We search 13 films that contain indium for one with an ionisation energy of 5.3 eV, within 0.1 eV, and calculate each candidate in turn with LDA in SIESTA. The crystal structures used here are relaxed beforehand with PBEsol. Earlier calculations give the band gap for every candidate, as the following table shows.

```
candidate           crystal structure    film  band gap (eV)
Y2ScInN4(11-20)                   R3m   5.0 Å          0.605
InBSbN(11-20)                     R3m   3.6 Å          1.339
InF3(11-20)                      R-3c  13.5 Å          2.482
GaInO3(100)                      C2/m   6.3 Å          1.884
InP(110)                  zinc blende  12.5 Å          1.152
AlGaIn2Sb4(11-20)                P3m1   6.7 Å          0.558
Ga4InAs5(100)                     I-4   9.1 Å          0.857
Al2GaIn2As5(11-20)                R3m   6.2 Å          0.333
In5SbAs4(100)                   I-4m2   8.8 Å          0.706
InGaZnO4(11-20)                   R3m   8.3 Å          1.459
In3AsN2(100)                     Imm2   5.6 Å          0.568
TaInO4(001)                      P2/c  10.3 Å          2.592
ScInO3(0001)                      R-3   9.6 Å          3.017
```

Earlier results for films that contain indium show that those with a larger band gap mostly have a higher ionisation energy. We use this to guide the choice.

We begin with AlGaIn2Sb4(11-20) and obtain an ionisation energy of 5.0 eV. The result is too low. Next comes In5SbAs4(100), whose band gap is larger at 0.706 eV, and it yields 4.9 eV. In5SbAs4(100) moves the result away from the target, which shows the limits of the band gap as a guide. We need a higher result, so we take Ga4InAs5(100), with a larger band gap of 0.857 eV. The calculation gives 5.1 eV. We need a higher result, so we take InP(110), with a larger band gap of 1.152 eV. The calculation gives 5.2 eV. The search therefore ends with this crystal as the one we are looking for.